# Crystals of three elements: screening for a given formation energy

Goal: find which of 12 crystals of three elements comes to a formation energy of -0.6809 eV/atom, within 0.1000 eV/atom. I ran PBE in CP2K 2026.2, one candidate after another. I collected the mean nearest-neighbour distance of the candidates from earlier calculations in this table:

| candidate | structure | mean nearest-neighbour distance (Å) |
|---|---|---|
| GaAgSi | half-Heusler | 2.651 |
| ZrHfO4 | Pc | 2.065 |
| Cr2WB3 | C2/m | 1.989 |
| Hf4CN3 | R-3m | 2.266 |
| ZrHfS4 | I4_1/a | 2.490 |
| NbGaCo2 | P4/mmm | 2.546 |
| CaCuF3 | P2/m | 1.987 |
| ZnSiN2 | P3m1 | 1.792 |
| TiC2O6 | C2 | 1.433 |
| Al4AsP3 | R3m | 2.395 |
| Ca2Sn3Pb3 | P-4m2 | 3.447 |
| SnIBr | P4/nmm | 3.289 |

Among crystals of three elements, a larger mean nearest-neighbour distance has mostly gone with a higher formation energy in earlier results, so I let that guide which candidate to try. I began with ZrHfO4 and got -3.5261 eV/atom. Below the target, so I went to a larger mean nearest-neighbour distance. Ca2Sn3Pb3 (3.447 Å) gives -0.3589 eV/atom. A straight line through the last two results puts the target at a mean nearest-neighbour distance of about 3.306 Å. The nearest candidate left is SnIBr (3.289 Å), and it gives -0.6395 eV/atom. This is the crystal I was looking for, so the search ends here.